**Tuning the density of Sr2ZrRuO6 (I4/m) by biaxial strain in the (001) plane**

To determine the biaxial strain in the (001) plane that gives Sr2ZrRuO6 (I4/m) a density of 5.93 g/cm³ (within 0.02 g/cm³), I performed calculations with PBEsol in Quantum ESPRESSO. Calculations are available only at the following settings: 0, +1.2, +2.4 and +3.6 %.

A first calculation at +2.4 % yields 5.81 g/cm³.

The search has so far produced a value that is too low. As stretching a crystal usually lowers its density, the setting to try next is +1.2 %. Its result is 5.92 g/cm³. That is close enough to 5.93 g/cm³, and the search is complete.